Screening crystals of space group C2/m by band gap

The question is which of 13 crystals of space group C2/m has a band gap of 1.3 eV, to within 0.1 eV. We answer it with PBE+D3 calculations in CP2K 2026.2, one candidate at a time. We use crystal structures that were previously relaxed with PBEsol.

The table below lists the mean atomic mass of each candidate, which is known beforehand.

| candidate | mean atomic mass (u) |
|---|---|
| SiGe3O8 | 31.16 |
| In2Ge2O7 | 44.26 |
| AlIn4N5 | 55.63 |
| Ga2O3 | 37.49 |
| Sr2ZnTeO6 | 46.42 |
| Mg2ZnO3 | 27.00 |
| Au2P3 | 97.37 |
| CuAu3Sn4 | 141.16 |
| AlIn2Cu3O6 | 45.27 |
| AgAu6 | 184.24 |
| AlCu | 45.26 |
| MgZnO2 | 30.42 |
| Bi4PIO4 | 105.78 |

We rely on earlier results for crystals of space group C2/m, in which a higher mean atomic mass mostly accompanies a smaller band gap, to select among the candidates.

The first candidate, Bi4PIO4, gives 0.2 eV. Being below the target, this points to a crystal with a lower mean atomic mass, and AlIn4N5, at 55.63 u, yields 0.5 eV. The value falls short of the target, and we choose MgZnO2, whose mean atomic mass is lower at 30.42 u. It gives 2.1 eV. The last two results place the target at a mean atomic mass of about 43.03 u on a straight line. Nearest among the remaining crystals is In2Ge2O7 (44.26 u), which gave 2.0 eV. To bring the value down, we select Sr2ZnTeO6, whose mean atomic mass of 46.42 u is higher, and obtain 1.5 eV. Search terminated without result. From the results so far and the search rule, the sought crystal should have a mean atomic mass between 46.42 u and 55.63 u. None of the untried candidates falls in this interval. Closest value obtained: 1.5 eV, for Sr2ZnTeO6.